**Target density of states near the Fermi level in crystals that contain tantalum**

The aim is to find which of 8 crystals that contain tantalum has a density of states near the Fermi level of 0.57 states/eV per atom, within 0.01 states/eV per atom. The density of states near the Fermi level is calculated for one candidate at a time with PBEsol in FLEUR. The crystal structures were relaxed with r2SCAN before these calculations. The mean atomic mass is already known for every candidate and is listed below.

| candidate | mean atomic mass (u) |
|---|---|
| TaNbWC3 (P3m1) | 82.3 |
| Ta2N (P-31m) | 125.3 |
| TaWN2 (Imm2) | 98.2 |
| Ba2ZrTaO6 (P4/mmm) | 64.3 |
| TaMo (R-3m) | 138.4 |
| TaSiAs (P4/nmm) | 94.7 |
| HfTa2WC4 (R3m) | 96.5 |
| Ta4MoC5 (R-3m) | 88.0 |

Among crystals that contain tantalum, a higher mean atomic mass has mostly gone with a higher density of states near the Fermi level in earlier results. The choice of candidates follows this trend.

HfTa2WC4 is calculated first and gives 0.31 states/eV per atom.

Below target. Next is TaMo, chosen for its higher mean atomic mass (138.4 u), with the result 0.77 states/eV per atom.

Fitting a straight line to the last two points gives a target mean atomic mass near 120.2 u. Ta2N, with 125.3 u, is the nearest candidate left and gives 0.35 states/eV per atom.

No remaining candidate has a mean atomic mass between 125.3 u and 138.4 u, which is where the results and the search rule place the wanted crystal. The search therefore ends without a match after three runs. Of the crystals computed, TaMo came closest, with 0.77 states/eV per atom.